## On finding a specified surface energy among films with (11-20) faces

This section searches 11 films with (11-20) faces for a surface energy of 1.471 J/m² within 0.090 J/m², calculating one candidate at a time with PET-OMAD-S in UPET 0.3.1. The mean nearest-neighbour distance of each candidate is known from earlier calculations and is listed in the following table.

<table>
<tr><th>candidate</th><th>crystal structure</th><th>film</th><th>mean nearest-neighbour distance (Å)</th></tr>
<tr><td>AuPtSn2(11-20)</td><td>P-3m1</td><td>4.3 Å</td><td>2.67</td></tr>
<tr><td>GaInAsN(11-20)</td><td>P3m1</td><td>5.7 Å</td><td>2.07</td></tr>
<tr><td>SiGe5C2(11-20)</td><td>P3m1</td><td>3.6 Å</td><td>2.04</td></tr>
<tr><td>Zn2TeSe(11-20)</td><td>P3m1</td><td>8.3 Å</td><td>2.45</td></tr>
<tr><td>NiS(11-20)</td><td>NiAs type</td><td>6.8 Å</td><td>2.20</td></tr>
<tr><td>MgSnN2(11-20)</td><td>R3m</td><td>6.8 Å</td><td>2.01</td></tr>
<tr><td>PdPtTe2(11-20)</td><td>R3m</td><td>6.0 Å</td><td>2.59</td></tr>
<tr><td>HfTiN2(11-20)</td><td>P-6m2</td><td>6.1 Å</td><td>2.03</td></tr>
<tr><td>VGaC2(11-20)</td><td>P3m1</td><td>5.1 Å</td><td>1.86</td></tr>
<tr><td>BaLu2Zr(11-20)</td><td>P-6m2</td><td>5.2 Å</td><td>3.24</td></tr>
<tr><td>TiNbCN(11-20)</td><td>R3m</td><td>6.2 Å</td><td>2.03</td></tr>
</table>

Within films with (11-20) faces, those with a larger mean nearest-neighbour distance have in earlier results mostly shown a lower surface energy. The next candidate is chosen with this in mind.

The search begins with Zn2TeSe(11-20). Its surface energy is 0.258 J/m². Too low a result calls for a smaller mean nearest-neighbour distance. The candidate VGaC2(11-20), at 1.86 Å, gives 1.475 J/m². The crystal sought has thereby been found, after two runs in total.